We ask which of 15 crystals of space group R-3m has a band gap of 1.31 eV, within 0.20 eV. We compute the band gap for one candidate at a time with WC in GPAW. The mean atomic mass is already known for every candidate, as listed below.

```
candidate  mean atomic mass (u)
Cd2SeS                       84
YHg                         145
BaTiF6                       37
RbBiS2                       90
Sb                          122
YGaN2                        47
GaAgO2                       52
YInN2                        58
MgS2                         29
InFe6Si                      60
MgTe2                        93
YAlN2                        36
NbW                         138
NaScO2                       25
MgAl3Si8                     27
```

Earlier results for crystals of space group R-3m show that a higher mean atomic mass mostly goes with a smaller band gap. This trend guides the choice of candidates. The search begins with Cd2SeS. Its band gap is 0.00 eV. This falls short of the target. The next candidate has a lower mean atomic mass. We choose YGaN2, with 47 u, which yields 1.49 eV. This lies within the tolerance, so this crystal is the one looked for.